Calculations with PBEsol in VASP are used to determine the biaxial strain in the (001) plane at which the volume per atom of Al7Cu (C2/m) equals 15.26 Å³, within a tolerance of 0.03 Å³. The setup permits calculations at -3.6, -2.4, -1.2 and 0 %, and no other values can be chosen.

A first calculation is made at 0 %. The result is 15.45 Å³.

It is known that stretching a crystal usually gives it more volume. With the present value too high, the search therefore continues with -1.2 %, and the result is 15.24 Å³.

This result lies within the tolerance of the target, and the search ends here.